This search looks for the strain along [010] under uniaxial stress at which the density of MnNi (Amm2) hits 8.315 g/cm³ to within 0.005 g/cm³, using optB88-vdW as implemented in VASP. Only 0, +1, +2 and +3 % are available as settings for a run.

A first calculation at 0 % yields 8.412 g/cm³. The value so far is too high. Since stretching a crystal usually lowers its density, the next setting to try is +2 %, which gives 8.344 g/cm³. Fitting a straight line to the last two runs gives an estimate of about +2.9 %. We take +3 %, as close as we can get, and obtain 8.318 g/cm³. This is close enough to the target of 8.315 g/cm³, and the search stops after three runs.